## Biaxial strain in the (111) plane as a control parameter for the strain normal to the plane of Li2AuSn (F-43m)

The aim was to identify the biaxial strain in the (111) plane at which Li2AuSn (F-43m) has a strain normal to the plane of -0.644 %, within 0.070 %. To this end, rev-vdW-DF2 calculations were carried out with CP2K. Runs can be performed only at the settings -2.4, -1.2, +1.2 and +2.4 %, and no intermediate values are accessible.

The search was started at +1.2 %, where -0.456 % was found. The value obtained so far was too high. Since a crystal that is stretched in a plane usually gets thinner across it, the search moved to +2.4 %, which gave -0.829 %. Although the target of -0.644 % is bracketed by the results for the neighbouring settings +1.2 % and +2.4 %, both deviate from it by more than the tolerance. The best agreement is found for +2.4 %, with -0.829 %. By linear interpolation, the target would be reached at roughly +1.8 %.